Using MACE-MPA-0 in MACE, runs at several settings of the share of Pd replaced by Bi are made until the lattice parameter c of PdTe (NiAs type) lies within 0.01 Å of 5.88 Å. The available settings are limited to 0, 4.17, 6.25 and 12.5 %.

The first run, at 0 %, gives 5.80 Å. Settings on only one side remain after the first run, at an extreme setting, returned a value that is too low. Running 4.17 % next gives 5.89 Å. With this result inside the tolerance, the search is complete after two runs.